### Finding the biaxial strain in the (0001) plane that gives BaSrPt10 (P6/mmm) a chosen mean nearest-neighbour distance

The biaxial strain in the (0001) plane is adjusted until the mean nearest-neighbour distance of BaSrPt10 (P6/mmm) lies within 0.0007 Å of 2.7686 Å. Each run uses PET-MAD-S 1.6 as implemented in UPET 0.3.1. The available runs cover the settings -2, -1, 0, +1 and +2 %. No other setting can be run.

A first calculation is made at 0 %. It yields 2.7640 Å.

The value obtained so far was too low. It is known that stretching a crystal usually moves its atoms apart. The next run therefore used +2 %, on the side this points to. It gave 2.7702 Å.

Since the results at 0 % and +2 % bracket the target, +1 % is chosen next. It yields 2.7668 Å.

No available setting gives a result within the tolerance. The target of 2.7686 Å is bracketed by the neighbouring settings +1 % and +2 %. Of these, +2 % comes closest, with 2.7702 Å. A straight line through the two results meets the target at roughly +1.5 %.

The table below lists every run described above, in the order in which it was made.

\begin{tabular}{lr}
\hline
strain (\%) & mean nearest-neighbour distance (Å) \\
\hline
0 & 2.7640 \\
2 & 2.7702 \\
1 & 2.7668 \\
\hline
\end{tabular}